We have been determining, by calculation with SevenNet-l3i5 in SevenNet 0.13.0, which pressure gives LiBS2 (R3m) a change in volume per atom of -6.285 % to within 0.400 %. The set of settings we were able to run comprises 2, 4, 6 and 8 GPa and nothing else.

A first run at 2 GPa yielded -3.261 %.

Since the first result was too high and had come from a setting at the edge of the range, every remaining candidate lay on a single side of it. The search moved to 4 GPa, and this run gave -6.087 %. The result matches the target of -6.285 % within the tolerance, and with two runs made the search was finished.